Target: a volume per atom of 24.09 Å³ for GaAl3As4 (P-43m), within 0.08 Å³. Variable: biaxial strain in the (111) plane. Method: PBE in VASP. The calculations can be done at 0, +1.5, +3 and +4.5 % and at no other setting.

The search begins at 0 %, with a result of 23.60 Å³. Because stretching a crystal usually gives it more volume and the current value is too low, the next setting to try is +3 %. This yields 24.70 Å³. The last two runs define a straight line. It hits the target near +1.3 %. The run at +1.5 %, the nearest setting, gives 24.14 Å³. That meets the tolerance, and the search stops after three runs.